Goal: find, among 12 crystals that contain germanium, a crystal whose Debye temperature is 407.90 K within 10.00 K. Calculations use PET-OMat-S in UPET, one candidate at a time. Previous calculations give these mean nearest-neighbour distances for the candidates.

```
candidate              mean nearest-neighbour distance (Å)
BaSrGe (half-Heusler)                                 3.42
Si10GeSn8C (P1)                                       2.38
Ti4Nb4Si5Ge3 (Pm)                                     2.61
Si2GeC (P-4m2)                                        2.08
NaLiAu2Ge2 (Imm2)                                     2.71
MoGeO5 (Pmn2_1)                                       1.84
Ti2Ta2Si3Ge (Pmm2)                                    2.60
Si5GeC4 (Imm2)                                        1.95
CuAgHgGeS4 (Ama2)                                     2.34
Ge2SnPb (P-4m2)                                       2.73
SrMoGeO6 (P312)                                       2.00
Si4GeSn (I-4m2)                                       2.43
```

Within crystals that contain germanium, earlier results mostly pair a larger mean nearest-neighbour distance with a lower Debye temperature. The selection follows this. Starting with Si5GeC4, the result is 849.28 K. The result lies above the target, so the search moves to a larger mean nearest-neighbour distance. Ge2SnPb, at 2.73 Å, gives 199.46 K. The two most recent results, joined by a straight line, point to a mean nearest-neighbour distance of roughly 2.48 Å. Si4GeSn, with 2.43 Å, is the nearest remaining candidate, and its calculation gave 409.24 K. That matches the target within tolerance, and the search ends with this crystal.